**Share of P replaced by As as a control on the volume per atom of Mg3P2 (Pn-3m)**

I now ask what share of P replaced by As brings the volume per atom of Mg3P2 (Pn-3m) to 23.4 Å³, allowing a tolerance of 0.1 Å³. To find out, I carried out a series of PBEsol calculations in Quantum ESPRESSO 7.5. The available data are limited to the settings 0, 25, 50, 75 and 100 %.

The first run, at 50 %, gives 22.4 Å³.

The result falls short of the target. To learn which way to proceed, I ran a second calculation at 100 %, with the result 23.4 Å³. The result falls within the tolerance, and two runs were enough to reach it.